# Identifying a crystal with a specified maximum atomic spin moment among crystals that contain iron

A search was undertaken among 10 crystals that contain iron for a maximum atomic spin moment of 2.726 μB, within 0.060 μB. Candidates are treated individually, with LAK in VASP 6.6.1. Structural relaxation had been carried out in advance with r2SCAN, and the resulting geometries were used as given. For each candidate, the density of states near the Fermi level has been determined in earlier calculations. These values are as follows.

```
candidate	structure	DOS within 0.2 eV of the Fermi level (states/eV per atom)
Sc2Zn4FeGe2	I4/mmm	0.335
FeRuBi2O6	Cm	0.218
ThFe2	I4/mmm	1.004
Mg2Fe3Co3C2	P-4m2	0.630
FeNiPt2	P3m1	0.963
LaAl2FeO6	P4/mmm	0.074
BaYFe2O5	P4/mmm	0.129
BiFeO3	cubic perovskite	0.307
AlInFe4B4	Cmmm	0.244
MnFeBi2O6	R-3	0.303
```

Earlier results for crystals that contain iron show that those with a higher density of states near the Fermi level mostly have a smaller maximum atomic spin moment, and this guides the choice of candidates.

The search started from FeRuBi2O6, for which the calculated maximum atomic spin moment is 4.110 μB. As the value is too high, the search moved to a higher density of states near the Fermi level, taking Mg2Fe3Co3C2 (0.630 states/eV per atom). The outcome was 2.660 μB. The result lies below the target. Accordingly, Sc2Zn4FeGe2 was selected, whose density of states near the Fermi level of 0.335 states/eV per atom is lower. Its calculation yielded 2.688 μB. As this agrees with the target of 2.726 μB, the crystal in question is the one sought, found after three runs.